### Screening crystals that contain gallium by volume per atom

Among 13 crystals that contain gallium, I looked for one with a volume per atom of 13.4 Å³ to within 0.7 Å³, running SevenNet-l3i5 in SevenNet on one candidate after the other.

The table below gives the known mean atomic mass of each candidate.

| candidate | structure | mean atomic mass (u) |
|---|---|---|
| Zn3AlGa2In3O12 | Cm | 42.8 |
| GaAgO2 | P3m1 | 52.4 |
| Zn3Ga2O6 | R3m | 39.2 |
| ScGaSi2O7 | C2 | 25.7 |
| Sc2AlGaO6 | P-6m2 | 28.3 |
| GaAs | NiAs type | 72.3 |
| ZnGa2In2CuO8 | Pm | 44.7 |
| Li2AlGaO4 | C2/m | 21.8 |
| GaIn4SbAs4 | I4mm | 95.0 |
| Ga4Bi3As | Amm2 | 122.6 |
| Sr2AlGaGe2 | Pmm2 | 69.5 |
| Ga5Sb2PN2 | Cm | 65.1 |
| Al2GaB2N5 | Cm | 21.5 |

Among crystals that contain gallium, a higher mean atomic mass has mostly gone with a larger volume per atom in earlier results, so the next candidate is chosen accordingly. I started with Ga5Sb2PN2 and got a volume per atom of 19.3 Å³. The result is above the target, so I moved to a crystal with a lower mean atomic mass, namely Zn3Ga2O6 at 39.2 u. It gives 11.6 Å³. A linear estimate from the last two points places the target near a mean atomic mass of 45.3 u. The nearest candidate left is ZnGa2In2CuO8 (44.7 u), which gives 12.1 Å³. Too low. The next candidate is GaAgO2, whose mean atomic mass is higher at 52.4 u, and it gives 13.9 Å³. That is within the tolerance, so this crystal is the one being looked for.